Among 9 crystals of space group P-43m, we seek one with a density of 5.8 g/cm³, allowing a deviation of 0.1 g/cm³. Each candidate is calculated separately with MS2, using GPAW. The following table lists the candidates together with their mean atomic masses, which were available beforehand.

| candidate | mean atomic mass (u) |
|---|---|
| Al3GaP4 | 34.32 |
| AlGa3P4 | 45.01 |
| Ga4SbAs3 | 78.18 |
| GaB3P4 | 28.26 |
| Na3LiBr4 | 49.44 |
| SiGe7 | 67.06 |
| Cu3AgI4 | 100.76 |
| Na3LiCl4 | 27.21 |
| Na3LiI4 | 72.94 |

The choice of candidates followed a trend seen in earlier results for crystals of space group P-43m, where a higher mean atomic mass mostly comes with a higher density. For Na3LiI4, the first crystal tried, the result is 2.9 g/cm³. To bring the value up, the search turns to Cu3AgI4, which has a higher mean atomic mass of 100.76 u. Its result is 5.8 g/cm³. The search ends with Cu3AgI4, whose value of 5.8 g/cm³ meets the target after two runs in total.